**Finding the biaxial strain in the (001) plane at which SnSb (rock salt) reaches a target density**

The aim of this search is to find the biaxial strain in the (001) plane at which the density of SnSb (rock salt) reaches 6.717 g/cm³, within 0.010 g/cm³. Each setting is checked by a calculation with PBE+D3(BJ) in CP2K 2026.2. Calculations are limited to a fixed set of settings, namely 0, +0.8, +1.6 and +2.4 %.

At 0 %, the starting point, the result is 6.918 g/cm³. The value obtained so far is too high. Because stretching a crystal usually lowers its density, the search moves to +0.8 %, which gives 6.819 g/cm³. Following a straight line through the previous two runs, the target should lie near +1.62 %. The nearest setting that can be used is +1.6 %, and it yields 6.723 g/cm³. This meets the target within the allowed tolerance, and the search ends with three runs in total.